This section looks for the biaxial strain in the (001) plane that gives GaB2PN2 (I-4m2) a volume per atom of 10.062 Å³, within 0.020 Å³. All runs use PET-OMat-S in UPET. Calculations are available only at -1.2, 0, +1.2 and +2.4 %.

The starting point is 0 %. There the value is 9.740 Å³.
A result that is too low calls for a change of setting. The change is chosen because stretching a crystal usually gives it more volume. +1.2 % is taken next. It yields 9.906 Å³.
A linear estimate from the last two runs puts the target near +2.3 %. The closest setting that can be used is +2.4 %. The run there gives 10.069 Å³.
This is within the tolerance. The search ends here.

Below, each run appears as one row. The rows follow the order in which the runs were made.

| strain (%) | volume per atom (Å³) |
|---|---|
| 0 | 9.740 |
| 1.2 | 9.906 |
| 2.4 | 10.069 |